**Which share of Hg replaced by Cd gives RbHg4As3 (P4/mmm) the wanted formation energy**

Goal: a formation energy of -0.08 eV/atom for RbHg4As3 (P4/mmm), within 0.01 eV/atom, by choice of share of Hg replaced by Cd. The runs are done with PBE in VASP 6.6.1. Only the settings 0, 25, 50, 75 and 100 % are available for runs.

The first run, at 25 %, gives -0.04 eV/atom. Since the value is too high and the direction is unknown, we try 50 %. This gives -0.07 eV/atom. The result lies within the tolerance, and the target of -0.08 eV/atom is met after two runs.